For ZrSiS (P4/nmm), we want the biaxial strain in the (001) plane at which its strain normal to the plane equals -1.4 % within 0.2 %. Runs with MACE-MPA-0+D3(BJ) in MACE 0.3.16 settle this. Only the settings -2.4, -1.2, +1.2 and +2.4 % were available for the calculations.

The search begins at -1.2 %, with a result of 0.8 %. The value so far is too high. Since a crystal that is stretched in a plane usually gets thinner across it, the next setting should lie on the side that corrects this, so we try +1.2 %, which gives -0.7 %.

Going by a straight line through the last two runs, the target lies at about +2.3 %. So the next run is at +2.4 %, the nearest possible setting, which gives -1.4 %. With this result inside the tolerance, we can stop the search.